For Mg2ZnCdO4 (P3m1), the biaxial strain in the (11-20) plane giving a volume per atom of 13.745 Å³ within 0.030 Å³ is sought by calculation (PET-OMat-S, UPET). The calculations can be done at 0, +1.2, +2.4 and +3.6 % and at no other settings.

The first calculation, at 0 %, yields 13.409 Å³. Current value: too low. Since stretching a crystal usually gives it more volume, the next setting is +1.2 %. Result: 13.565 Å³. The last two runs, joined by a straight line, put the target near +2.6 %. At +2.4 %, the nearest setting, the result is 13.740 Å³. The target was 13.745 Å³, and this result is within tolerance. Done.